We look for the strain along [100] under uniaxial stress at which IrWO4 (I4_1md) has a mean nearest-neighbour distance of 1.9688 Å. A difference of 0.0007 Å is allowed. The runs use r2SCAN in VASP. We can only run the calculation at -1.6, -0.8, 0, +0.8 and +1.6 %. No other settings are available.

At −1.6 %, the first run gives 1.9548 Å. The last run gives a value that is too low. The next setting follows from the fact that stretching a crystal usually moves its atoms apart. It is −0.8 %, and it gives 1.9587 Å. By a straight line through the last two runs, the target lies near +1.27 %. The nearest setting is +1.6 %. It yields 1.9692 Å. The value matches 1.9688 Å within the tolerance, and no further run is needed.

All runs described above are listed here in order.

<table>
<tr><th>strain (%)</th><th>mean nearest-neighbour distance (Å)</th></tr>
<tr><td>−1.6</td><td>1.9548</td></tr>
<tr><td>−0.8</td><td>1.9587</td></tr>
<tr><td>1.6</td><td>1.9692</td></tr>
</table>